The search covers 8 crystals with the half-Heusler structure that contain phosphorus, and ends when a candidate with an elastic constant C11 of 307 GPa, within 8 GPa, is found. Each PET-OMat-S calculation is done in UPET.

The candidates and their volume per atom, taken from earlier calculations, are shown below.

<table>
<tr><th>candidate</th><th>volume per atom (Å³)</th></tr>
<tr><td>ZrCoP</td><td>15.4</td></tr>
<tr><td>NbFeP</td><td>14.4</td></tr>
<tr><td>MnPtP</td><td>16.7</td></tr>
<tr><td>NaZnP</td><td>19.3</td></tr>
<tr><td>VFeP</td><td>12.6</td></tr>
<tr><td>TmNiP</td><td>17.0</td></tr>
<tr><td>ZnCuP</td><td>15.2</td></tr>
<tr><td>TiCoP</td><td>13.5</td></tr>
</table>

For crystals with the half-Heusler structure that contain phosphorus, previous results suggest that the elastic constant C11 is mostly lower when the volume per atom is larger, and the candidates are chosen with this in mind.

MnPtP is tried first and gives 140 GPa. Since this lies below the target, the next candidate is TiCoP, with a smaller volume per atom of 13.5 Å³. It gives 302 GPa. This crystal is therefore the one that was looked for, and no further candidates need checking.